Candidates among crystals of space group Pc with a prescribed minimum optical phonon frequency

Sought: a crystal among 10 crystals of space group Pc whose minimum optical phonon frequency is 27.7 cm⁻¹, within 4.0 cm⁻¹. The minimum optical phonon frequency is obtained with PET-OMat-S in UPET 0.3.1, for one candidate at a time.

The following table lists the candidates together with their bulk modulus, taken from earlier calculations.

<table>
<tr><th>candidate</th><th>bulk modulus (GPa)</th></tr>
<tr><td>Mg2SiGeN4</td><td>157</td></tr>
<tr><td>HfVO4</td><td>202</td></tr>
<tr><td>HfVS4</td><td>89</td></tr>
<tr><td>TaNbSbAs</td><td>146</td></tr>
<tr><td>HfNbO4</td><td>202</td></tr>
<tr><td>HfWO4</td><td>179</td></tr>
<tr><td>Mg2GeSnN4</td><td>128</td></tr>
<tr><td>CsRbBr8</td><td>4</td></tr>
<tr><td>Nb4SbAsN2</td><td>162</td></tr>
<tr><td>Na2AlGaTe4</td><td>21</td></tr>
</table>

In the earlier results for crystals of space group Pc, the minimum optical phonon frequency was mostly higher for crystals whose bulk modulus is higher. This trend guided the order in which candidates were examined.

The search begins with HfWO4, which gives 104.0 cm⁻¹. The last value lies above the target. Moving to a lower bulk modulus, HfVS4 (89 GPa) is calculated, and 81.2 cm⁻¹ is obtained. Since the value is too high, a candidate with a lower bulk modulus is chosen. CsRbBr8 (4 GPa) gives 14.8 cm⁻¹. The straight line through the two latest results indicates a bulk modulus of about 21 GPa. Among those left, Na2AlGaTe4, at 21 GPa, is nearest. It yields 25.6 cm⁻¹. The target of 27.7 cm⁻¹ is met by Na2AlGaTe4, with 25.6 cm⁻¹.